We want to know the biaxial strain in the (001) plane at which GaMo3 (Pm-3n) has an in-plane stress of -4.05 GPa, to within 0.90 GPa. The runs below were done with PET-MAD-S 1.6 in UPET. Calculations are available only at the following settings: -2, -1, +1 and +2 %.

We start at +2 %, which gives 8.28 GPa. The value so far is too high. Since more stretching needs more tensile stress, the next run moves to +1 %, which gives 4.06 GPa.

A straight line through the two latest points meets the target at roughly -0.9 %, so the next run is at the nearest available setting, -1 %. It yields -4.22 GPa. That is close enough to the target of -4.05 GPa, and the search ends after three runs.